Problem: determine the share of Al replaced by In that gives Al2AsN (P3m1) a density of 4.75 g/cm³ ± 0.10 g/cm³. Method: MACE-MPA-0, as run in MACE. Runs can be carried out at 0, 25, 50, 75 and 100 %, and at no other setting.

A first calculation at 100 % gives 6.04 g/cm³. An extreme setting was used first, and the value it produced is above the target. Because no setting lies further out, the search proceeds inward to 50 %, which gives 5.00 g/cm³. The last step went in the right direction but not far enough. The next run is at 25 %, further on, and gives 4.41 g/cm³. The search ends without a match. Between the neighbouring settings 25 % and 50 % the result passes the target of 4.75 g/cm³, yet both results lie outside the tolerance. 50 % comes closest, at 5.00 g/cm³. Linear interpolation puts the target at about 39 %.